### A search over crystals of four elements for a given formation energy

Among 9 crystals of four elements, I looked for one with a formation energy of −2.17 eV/atom to within 0.08 eV/atom. The calculations were done with PBEsol in VASP, one candidate at a time.

The table below lists the volume per atom for each candidate, taken from earlier calculations.

```
candidate           volume per atom (Å³)
GaB3SbN3 (R3m)                      14.8
BaHfFe2O6 (R32)                     11.1
CaTaNO2 (P4/mmm)                    12.7
TaVP2O10 (Cm)                       12.3
Ba3ZrNb2O9 (Cmmm)                   13.9
Cd2Hg4Te3S3 (P3m1)                  29.6
ZrTiMo2Si4 (Pmm2)                   15.4
NaLaSn2O6 (Amm2)                    13.2
Ti3Pt3Si2Ge (P-6)                   14.8
```

What helps here is that, for crystals of four elements, earlier results show a larger volume per atom mostly going with a higher formation energy. I picked candidates on that basis.

1. The first calculation, for ZrTiMo2Si4, gave −0.41 eV/atom.
2. Since the result is above the target, I moved to a smaller volume per atom and took BaHfFe2O6 (11.1 Å³), which gave −2.13 eV/atom.

Since that is close enough to −2.17 eV/atom, this crystal is the one the search was meant to find, and the search ends after two runs.